### Among crystals of three elements, one crystal with the wanted density

Among 9 crystals of three elements, a crystal is sought whose density is 6.300 g/cm³, within 0.400 g/cm³. Each candidate is calculated in turn with PBE, using SIESTA.

Known values of the mean atomic mass for the candidates are as follows.

```json
[
  {"candidate": "PtRhIr2 (I4/mmm)", "mean atomic mass (u)": 170.6},
  {"candidate": "YIn2N3 (Immm)", "mean atomic mass (u)": 60.1},
  {"candidate": "Ca2WN2 (C2/m)", "mean atomic mass (u)": 58.4},
  {"candidate": "Cd5Se3S2 (C2/m)", "mean atomic mass (u)": 86.3},
  {"candidate": "LaNbO4 (P-4m2)", "mean atomic mass (u)": 49.3},
  {"candidate": "Sn2SeS (Pmm2)", "mean atomic mass (u)": 87.1},
  {"candidate": "Ga3AlAs4 (P-43m)", "mean atomic mass (u)": 67.0},
  {"candidate": "Fe3CoPt4 (C2/m)", "mean atomic mass (u)": 125.8},
  {"candidate": "Al9Ni2Pt (P4/mmm)", "mean atomic mass (u)": 46.3}
]
```

Within crystals of three elements, earlier data show that crystals with a higher mean atomic mass mostly also have a higher density. This is used to direct the search.

The first candidate is PtRhIr2, whose density comes out as 19.364 g/cm³. Since the result is too high, Ga3AlAs4 is chosen next for its lower mean atomic mass of 67.0 u. The result is 4.628 g/cm³. A linear estimate places the target at a mean atomic mass of about 78.8 u. Among the remaining candidates, Cd5Se3S2 is nearest with 86.3 u, and its result is 6.433 g/cm³. This lies within the tolerance of the target, and the crystal is the one looked for. The search ends after three runs.